### Finding the isotropic strain that gives KTaO3 (cubic perovskite) a chosen shortest interatomic distance

Which isotropic strain gives KTaO3 (cubic perovskite) a shortest interatomic distance of 2.006 Å, within 0.002 Å? To find out, we calculate the shortest interatomic distance with r2SCAN in the unnamed plane-wave code at several settings. We can carry out runs at -1.22, 0, +0.52 and +1.29 % and at no other settings.

The first run, at 0 %, gives 1.995 Å. So far the value is too low. Physics gives a clear hint here: stretching the lattice lengthens the bonds. Following that hint, we move to +1.29 % and obtain 2.021 Å. A linear estimate from the last two runs puts the target near +0.55 %. The nearest setting we can use is +0.52 %, and it gives 2.005 Å. This is within the tolerance, and the search ends here after three runs.